### Finding the biaxial strain in its plane that gives SnSeS (single layer) a wanted mean nearest-neighbour distance

The task: find the biaxial strain in its plane at which SnSeS (single layer) has a mean nearest-neighbour distance of 2.6407 Å, to within 0.0020 Å. Each run is a PBEsol calculation in VASP 6.6.1. Keep in mind that runs can be done at 0, +1, +2 and +3 % and nowhere in between.

Start with 0 %: the result is 2.6191 Å. The current value is too low. Since stretching a crystal usually moves its atoms apart, we choose +2 %, and the result is 2.6393 Å. The result is within the tolerance, so no more runs are needed. The search took two runs.